Calculations with r2SCAN in GPAW determine at which pressure the lattice parameter a of Cd2AsI (P-6m2) reaches 4.1478 Å, to within 0.0030 Å. Calculations are available only at 0, 0.5, 1 and 2 GPa.

Run one, at 0 GPa: 4.1610 Å.

The current value is too high, and pressure usually shortens the lattice parameters. This points to 1 GPa as the next setting. It gives 4.1315 Å.

A straight line through the last two runs reaches the target at about 0.45 GPa. The nearest available setting, 0.5 GPa, gives 4.1460 Å.

This is within the tolerance, so the search ends.

The runs, in the order performed, are as follows.

| pressure (GPa) | a (Å) |
|---|---|
| 0 | 4.1610 |
| 1 | 4.1315 |
| 0.5 | 4.1460 |